## Finding the biaxial strain in its plane that gives GaIn3S4 (single layer) a target mean nearest-neighbour distance

For GaIn3S4 (single layer), we look for the biaxial strain in its plane giving a mean nearest-neighbour distance of 2.4414 Å, accepting results within 0.0009 Å. The calculations use PBEsol in GPAW 26.7.0. Only the settings -1, -0.5, 0, +0.5 and +1 % are available for runs in this workflow.

Starting at 0 % gives a value of 2.4465 Å. Because stretching a crystal usually moves its atoms apart and the current value is too high, the workflow selects −0.5 % as the next setting. It returns 2.4420 Å. That is within the tolerance of the target value, and no further runs are needed.